## Searching over share of S replaced by O for a target formation energy in W3MoS8 (Imm2)

The task is to find the share of S replaced by O at which W3MoS8 (Imm2) has a formation energy of −1.9189 eV/atom. A result within 0.0500 eV/atom counts. We use PBE+D3(BJ) in VASP. Keep in mind that we cannot pick any setting we like. Runs exist for 0, 25, 50, 75 and 100 % and nothing else.

First try: 50 %. This gives −1.3831 eV/atom. The result lies above the target. One run gives no direction, so we test 25 %. That gives −1.1443 eV/atom. That moved us away from the target. We turn around and try 75 %. The result is −1.6259 eV/atom. We are closer, yet not there. Going further, to 100 %, we get −1.9047 eV/atom. That does it. The setting 100 % gives −1.9047 eV/atom, which meets the target of −1.9189 eV/atom, after four runs.

All runs are collected in the following table. They appear in the order in which they were done.

| share replaced (%) | formation energy (eV/atom) |
|---|---|
| 50 | −1.3831 |
| 25 | −1.1443 |
| 75 | −1.6259 |
| 100 | −1.9047 |